# Finding the strain along [001] under uniaxial stress that gives ZrHfN2 (C2/m) the wanted transverse strain

This search looks for the strain along [001] under uniaxial stress that brings the transverse strain of ZrHfN2 (C2/m) to -0.497 %, within 0.050 %, using PET-MAD-S 1.6 in UPET 0.3.1. Calculations are available at -3, -1.5, +1.5 and +3 % and at no other settings.

The first run, at -1.5 %, gives 0.243 %.

Next run: +3 %, chosen because the value is too high and a crystal that is stretched in one direction usually shrinks across it. It gives -0.485 %. The search ends with this run, as the result lies within the tolerance.